Exercise: a search through crystals of three elements for a chosen minimum direct gap

Which of 11 crystals of three elements has a minimum direct gap of 3.34 eV, within 0.10 eV? We calculate the minimum direct gap with HSE06 in VASP, one candidate at a time. For each candidate, the formation energy is known from earlier calculations, as shown in the table.

| candidate | formation energy (eV/atom) |
|---|---|
| Zn2SnO4 (Cmmm) | −1.5764 |
| ScAlO3 (R3c) | −3.4353 |
| Mg5CdO6 (P-6m2) | −2.4375 |
| Sc2CdO4 (R3m) | −2.8928 |
| Ge2Bi2S5 (Cm) | −0.2172 |
| InCuSe2 (I-42d) | −0.6010 |
| Al2SbAs (P3m1) | −0.4148 |
| Cs2Sn2O3 (R-3m) | −1.4201 |
| TiGeO4 (I-4m2) | −2.4549 |
| Li6I3N (P-3m1) | −0.9538 |
| Ba2SrS3 (Immm) | −2.2858 |

We pick candidates with one trend in mind. In earlier results for crystals of three elements, a higher formation energy mostly came with a smaller minimum direct gap.

For Al2SbAs, our first candidate, the calculation gives 0.99 eV. That is too low, so the next candidate should have a lower formation energy: Zn2SnO4, with −1.5764 eV/atom. It gives 2.59 eV. From a linear estimate based on the last two runs, the target should lie at a formation energy near −2.1209 eV/atom. The closest candidate left is Ba2SrS3, with −2.2858 eV/atom. Its result is 3.38 eV. This is within the tolerance, so this crystal is the one we were looking for.